## Finding the share of As replaced by Bi that gives LiMgAs (half-Heusler) a chosen Young's modulus

The aim here is to find the share of As replaced by Bi at which the Young's modulus of LiMgAs (half-Heusler) reaches 65.0 GPa, to within 2.0 GPa. This was done with calculations using PET-OMAD-S in UPET. It should be said that runs could only be carried out at 0, 25, 50, 75 and 100 %, and no intermediate settings were considered.

I started at 100 %, which gives 50.9 GPa. The first run used the setting at one end of the available range, and the value it gave was too low. This meant that only the settings on one side of it were left to try, so the next run used 50 %, which gave 65.8 GPa. This is close enough to 65.0 GPa to meet the tolerance, and so the search ended. Interpolation between the runs places exactly 65.0 GPa at about 52.7 %.